Among 13 crystals of space group C2/m, a crystal with a maximum instantaneous d-shell moment of 1.3 μB is sought, with a tolerance of 0.1 μB. Each candidate is calculated in turn, using PBEsol+DMFT in w2dynamics. The geometries used here come from an earlier relaxation with r2SCAN. The DMFT results are for the paramagnetic state at 600 K.

The table below lists the maximum lasting d-shell moment for each candidate. The values come from earlier calculations.

<table>
<tr><th>candidate</th><th>max. lasting moment of a d shell (μB)</th></tr>
<tr><td>AlNi</td><td>0.052</td></tr>
<tr><td>NiCuAg2Sn4</td><td>0.026</td></tr>
<tr><td>Ti5Se2S2</td><td>0.235</td></tr>
<tr><td>NiCuPd2Sn4</td><td>0.065</td></tr>
<tr><td>TiAl5</td><td>0.315</td></tr>
<tr><td>ZrHf2TiO2</td><td>0.071</td></tr>
<tr><td>Al3WMo2O12</td><td>0.310</td></tr>
<tr><td>CoRu5Sn6</td><td>1.290</td></tr>
<tr><td>CrP2</td><td>0.100</td></tr>
<tr><td>CaFeBrO2</td><td>4.712</td></tr>
<tr><td>FeSe4</td><td>0.265</td></tr>
<tr><td>Co2NiCuSn4</td><td>0.193</td></tr>
<tr><td>Fe2NiSe4</td><td>2.004</td></tr>
</table>

For crystals of space group C2/m, earlier results link maximum lasting d-shell moment and maximum instantaneous d-shell moment. Those with a larger maximum lasting d-shell moment mostly have a larger maximum instantaneous d-shell moment. This relation guides the choice. Al3WMo2O12 is calculated first. The result is 1.6 μB. Since the result is too high, NiCuAg2Sn4 is chosen next for its smaller maximum lasting d-shell moment of 0.026 μB. It yields 0.9 μB. A straight line through the last two results puts the target at a maximum lasting d-shell moment of about 0.188 μB. Of the crystals left, Co2NiCuSn4 comes nearest (0.193 μB) and gives 1.4 μB. This value is within the tolerance. The search thus ends after three runs with this crystal.